There are 11 crystals that contain magnesium to choose from, and the aim is a minimum optical phonon frequency of 137.9 cm⁻¹, within 7.0 cm⁻¹. Each candidate's minimum optical phonon frequency is computed separately at the WC level in SIESTA 5.4.2. From earlier work, the mean nearest-neighbour distance is available for each of the candidates, and is collected in the following table.

| candidate | structure | mean nearest-neighbour distance (Å) |
|---|---|---|
| CaMg2BiP | P3m1 | 2.77 |
| MgHgSe2 | P3m1 | 2.62 |
| MgSiO3 | R32 | 1.85 |
| Mg2HgTe2Se | P3m1 | 2.73 |
| Mg2SiO4 | spinel | 1.79 |
| Mg2SnO4 | spinel | 2.03 |
| MgSc2S4 | spinel | 2.49 |
| Mg2CdAg | Heusler | 2.91 |
| MgC2 | I4/mmm | 1.59 |
| MgHfN2 | I4_1/amd | 2.19 |
| CaMgAsI | Pmm2 | 2.72 |

The choice is guided by earlier results for crystals that contain magnesium, in which the minimum optical phonon frequency is mostly lower where the mean nearest-neighbour distance is larger.

1. For Mg2SiO4, the first crystal calculated, the minimum optical phonon frequency is 198.3 cm⁻¹.
2. Being too high, the result points towards a larger mean nearest-neighbour distance. The choice falls on MgHfN2 (2.19 Å), which gives 130.1 cm⁻¹.
3. A straight line through the last two results puts the target at a mean nearest-neighbour distance of about 2.14 Å. Of the remaining candidates, Mg2SnO4 comes nearest (2.03 Å), and it gives 141.2 cm⁻¹.

This is the crystal that was sought, and the search ends after three runs.